This section seeks the biaxial strain in the (001) plane that brings the volume per atom of Ni4Pd3SiGe4 (I4mm) to 13.842 Å³ within 0.020 Å³, using a series of PBEsol calculations in VASP. The set of settings at which calculations were possible is limited to -1, 0, +1 and +2 %.

The search begins at 0 %, where the value obtained is 13.535 Å³. Given that the present result is too low, and given that stretching a crystal usually gives it more volume, the appropriate next setting is +2 %. It gives 13.849 Å³. This lies within the tolerance around the target of 13.842 Å³, and the search ends after two runs. Interpolating between the calculated points, a value of exactly 13.842 Å³ would correspond to roughly +1.96 %.